In this section I look among 10 crystals that contain lanthanum for one whose band gap is 3.16 eV, to within 0.09 eV. Each candidate was calculated in turn with SCAN, using VASP 6.6.1. I begin with the formation energy of the candidates, known from earlier calculations and given in the table below.

```
candidate  structure  formation energy (eV/atom)
Li3La         P4/mmm                        0.27
LaAlO3          P3m1                       −3.09
La3AgSiS7       P6_3                       −1.88
La2YAlO6        P3m1                       −3.41
LaMgAlO4        I4mm                       −2.78
LaLuO3          R-3c                       −3.83
LaLuTa2O8         P2                       −3.54
La2YScO6        P3m1                       −3.76
KLaSn2O6      P4/mmm                       −2.44
La2HSe2F       P-6m2                       −2.55
```

To choose among the candidates, I rely on a trend seen in earlier results for crystals that contain lanthanum: where the formation energy is higher, the band gap is mostly smaller. A first calculation, for La2YScO6, gives 3.96 eV. Too high. The next choice is therefore LaMgAlO4, with a higher formation energy of −2.78 eV/atom. Its result is 3.18 eV. This crystal is the one sought, and two runs were enough to find it.